For AuSn (NiAs type), the pressure is sought that brings the c-axis phonon-limited resistivity at 300 K to 14.0 μΩ cm, within 0.1 μΩ cm, using PBEsol calculations in the unnamed code. No setting other than 0, 2, 4 and 6 GPa can be run.

The first run, at 4 GPa, gives 12.9 μΩ cm. This is too low, and a single run does not show which way to go. A second run at 6 GPa gives 12.5 μΩ cm. A straight line through the last two runs reaches the target at about -1.5 GPa. The nearest available setting, 0 GPa, gives 14.0 μΩ cm. This is within the tolerance, so the search ends.